# Which strain along [100] under uniaxial stress brings the density of Si4Ge3C (Amm2) to a set value?

You vary the strain along [100] under uniaxial stress for Si4Ge3C (Amm2) until its density comes to 3.88 g/cm³ within 0.01 g/cm³. The calculations run in UPET with PET-OMAD-S. You can run the calculation only at -3, -1.5, 0, +1.5 and +3 %.

Run one uses −3 % and returns 4.01 g/cm³. So far the result is too high. We know that stretching a crystal usually lowers its density. This tells us which side to search, and the next run uses 0 %, which gives 3.94 g/cm³.

The last two runs, joined by a straight line, suggest about +2.6 %. The closest available choice is +3 %, and it yields 3.88 g/cm³. That meets the target within the tolerance. The search ends here, after three runs.